Picking a crystal by its maximum zone-centre phonon frequency without LO shift among crystals that contain aluminium

Which of these 9 crystals that contain aluminium has a maximum zone-centre phonon frequency without LO shift of 398.4 cm⁻¹, within 4.0 cm⁻¹? We'll check them one by one, using GFN1-xTB in tblite.

The table below shows the mean nearest-neighbour distance for each candidate. We have these from earlier calculations.

```
candidate    structure  mean nearest-neighbour distance (Å)
Al4Ga2SbAs5       P3m1                                 2.44
Al3SbAs4         P-43m                                 2.46
Al3Ga2As5        I-4m2                                 2.43
Al5In2P7           R3m                                 2.42
AlB3PN3           Imm2                                 1.56
AlGa7Sb2As6         R3                                 2.48
Al3Ga2BiAs4        R3m                                 2.51
Al4As3P          I-42m                                 2.39
Al3In2AsP4         R3m                                 2.42
```

We look at earlier results for crystals that contain aluminium. Those with a larger mean nearest-neighbour distance mostly show a lower maximum zone-centre phonon frequency without LO shift. So we choose with that in mind. The first run is Al3SbAs4, and it gives 321.4 cm⁻¹. The value is too low, so we move to a smaller mean nearest-neighbour distance. We take Al4As3P (2.39 Å) and get 395.6 cm⁻¹. That is within the tolerance of the target. So we have found it, after two runs.